The aim was to find the share of Al replaced by Ga for which the density of AlF3 (ReO3 type) equals 3.056 g/cm³ within 0.050 g/cm³. All runs used PBEsol in GPAW. Calculations are available only at the following settings: 0, 25, 50, 75 and 100 %.

The first run, at 75 %, gives 3.577 g/cm³. The result is too high. Because one run does not reveal the trend, a further calculation at 100 % was carried out, giving 3.771 g/cm³. A linear estimate from the last two results places the target near 8 %. At the closest available setting, 0 %, we obtain 2.925 g/cm³. A straight line through the last two runs reaches the target at about 15 %. The nearest available setting, 25 %, gives 3.157 g/cm³. Although the target of 3.056 g/cm³ is bracketed by the results at the adjacent settings 0 % and 25 %, neither result lies within the tolerance. Of the two, 25 % comes closest, giving 3.157 g/cm³. Interpolating linearly between them places the target near 14 %.